Search for the biaxial strain in the (0001) plane that gives InBO3 (R-3c) a target volume per atom

Sought: the biaxial strain in the (0001) plane at which the volume per atom of InBO3 (R-3c) reaches 10.44 Å³, within 0.01 Å³. This is answered by calculations with PET-MAD-S 1.6 in UPET. Calculations are possible at -1.5, -1, -0.5 and 0 % and at no other setting.

The search begins at 0 %, which gives 10.49 Å³. The value so far is too high. Since stretching a crystal usually gives it more volume, -0.5 % was run next. It gave 10.45 Å³. This is close enough to the target. The search was completed in two runs.